Using PBE in the unnamed plane-wave code, we calculate the maximum gap near the Fermi level of 9 antimony-doped crystals one by one until a value of 2.38 eV, within 0.06 eV, is found.

For each candidate, the distance to the site's neighbours from earlier calculations is given in the table below.

```
candidate   crystal structure                             defect  mean distance to neighbours (Å)
MgZnCd4Te6                 Cm         Sb-doped, cell of 36 atoms                            3.095
BaZrO3                 I4/mcm         Sb-doped, cell of 30 atoms                            2.160
SrHgPBr                  Pmm2         Sb-doped, cell of 32 atoms                            2.724
NbWTe4                      –  Sb-doped, sheet, cell of 36 atoms                            2.801
MnS                      R-3m         Sb-doped, cell of 28 atoms                            2.750
Na2AgBi3S6               C2/m         Sb-doped, cell of 24 atoms                            2.792
ZnSnO3                   C2/m         Sb-doped, cell of 30 atoms                            2.150
Mg2SiSnO6                  R3         Sb-doped, cell of 40 atoms                            2.126
MoS2                        –  Sb-doped, sheet, cell of 36 atoms                            2.590
```

Among antimony-doped crystals, a larger distance to the site's neighbours has mostly gone together with a smaller maximum gap near the Fermi level in earlier results, and the choice of candidates is guided by this. The first candidate is Sb-doped BaZrO3, with a maximum gap near the Fermi level of 1.85 eV. The value falls short of the target, so we turn to a smaller distance to the site's neighbours and calculate Sb-doped Mg2SiSnO6 (2.126 Å), which yields 2.36 eV. This crystal matches the target of 2.38 eV within the tolerance and is the one that was looked for.